# The mean nearest-neighbour distance of crystals of three elements: a screening study

The task is to find, among 11 crystals of three elements, a crystal with a mean nearest-neighbour distance of 2.17 Å, within 0.03 Å. Candidates are calculated one at a time with MACE-MPA-0 in MACE 0.3.16.

The table below gives the known mean atomic mass of each candidate.

| candidate | mean atomic mass (u) |
|---|---|
| CdTiO3 (R3c) | 41.7 |
| LaCoP3 (C2/m) | 58.2 |
| Zr4Hf3Ge (Pmm2) | 121.6 |
| Ca3ZnO4 (Imm2) | 31.2 |
| Li2VSe2 (P-4m2) | 44.6 |
| GaIn2As3 (I-4m2) | 87.4 |
| ZnPd5Se (P4/mmm) | 96.6 |
| Hf2SnO6 (P-3m1) | 63.5 |
| SnPb2Te4 (Ama2) | 149.1 |
| NbCrS4 (Cmmm) | 45.5 |
| CoNi3Ag4 (R3m) | 83.3 |

Earlier results for crystals of three elements show that a higher mean atomic mass mostly comes with a larger mean nearest-neighbour distance. This trend guides the choice of candidates. The first candidate is CoNi3Ag4, with a calculated mean nearest-neighbour distance of 2.66 Å. The result is too high. The next candidate, Ca3ZnO4, has a lower mean atomic mass (31.2 u) and gives 2.17 Å. This lies inside the tolerance, which identifies this crystal as the one sought.